The aim is to find the share of N replaced by P at which AlB2N3 (I-4m2) has a lattice parameter a of 2.8383 Å, to within 0.0300 Å. Calculations were carried out with PBEsol in GPAW 26.7.0. The available settings are limited to 0, 16.7, 83.3 and 100 %.

The value obtained at 0 %, the starting point, is 2.7070 Å. The value from the first run, taken at an end of the range, was too low. Since the search cannot go further in that direction, it proceeds to 16.7 %, where the value is 2.8487 Å. This value meets the target within the tolerance, and the search is therefore complete.